Using PBEsol in VASP, we search for the pressure at which the lattice parameter a of TiNiSi (half-Heusler) equals 5.42 Å within 0.01 Å. You can only run the calculation at the following settings: 0, 5, 10 and 15 GPa.

The first run, at 0 GPa, gives 5.52 Å.

We move to 10 GPa, since the value so far is too high and pressure usually shortens the lattice parameters. This run gives 5.42 Å.

This lies within the tolerance of the target, so no further runs are needed.